Finding a crystal with a set Fermi velocity among crystals of space group P3m1

Which of 12 crystals of space group P3m1 had a Fermi velocity of 1.45 ×10⁵ m/s, within 0.10 ×10⁵ m/s? We calculated one candidate after another with LDA in VASP. Values of mean nearest-neighbour distance for all candidates were already available from earlier calculations:

\begin{tabular}{lr}
\hline
candidate & mean nearest-neighbour distance (Å) \\
\hline
HfTeS & 2.619 \\
HfWCN & 2.191 \\
HfTeSe & 2.702 \\
HfCuN2 & 1.978 \\
TiMoCN & 2.119 \\
BaSiCO & 2.016 \\
RhRu & 2.615 \\
CuBSe2 & 2.097 \\
LuCoTeSe & 2.555 \\
SnPb3 & 2.905 \\
TaWN & 2.151 \\
ZnCoO2 & 1.912 \\
\hline
\end{tabular}

The choice was guided by earlier results for crystals of space group P3m1: a larger mean nearest-neighbour distance mostly went with a higher Fermi velocity.

For the first candidate, HfWCN, the Fermi velocity came out as 3.80 ×10⁵ m/s. Since the result was too high, we chose ZnCoO2, with a smaller mean nearest-neighbour distance of 1.912 Å. It gave 1.41 ×10⁵ m/s. With this result the crystal was identified, and the search was complete.